This search targets a density of 8.01 g/cm³, within 0.01 g/cm³, for CsBiO3 (cubic perovskite). The variable is the strain along [001] under uniaxial stress, and LDA calculations in SIESTA supply each value. Only the settings -2.4, -1.6, -0.8 and 0 % enter the calculations, so the answer must come from among them.

The search starts at −2.4 %, where the result is 8.06 g/cm³.

The current result is too high, and stretching a crystal usually lowers its density. The next run therefore uses −1.6 % and yields 8.01 g/cm³.

This is within the tolerance of the target value, so the search ends.